Targeting a specified lattice parameter a in TiO2 (I4_1/amd) through control of share of O replaced by H

This search seeks the share of O replaced by H for which TiO2 (I4_1/amd) has a lattice parameter a of 3.7787 Å, with a tolerance of 0.0010 Å. Each run is a PBEsol calculation performed in the unnamed code. Calculations are available only at the following settings: 0, 2.78, 5 and 12.5 %.

The initial setting is 5 %. This gives 3.7854 Å. The value is too high. Since one run alone does not indicate the direction, a further calculation is performed at 0 %. It yields 3.7696 Å. A linear estimate from the last two runs places the target near 2.9 %. The closest setting available is 2.78 %, which yields 3.7786 Å. This value satisfies the tolerance, and the search therefore ends.

The runs described above are listed below in the order in which they were carried out.

```
share replaced (%)   a (Å)
5                   3.7854
0                   3.7696
2.78                3.7786
```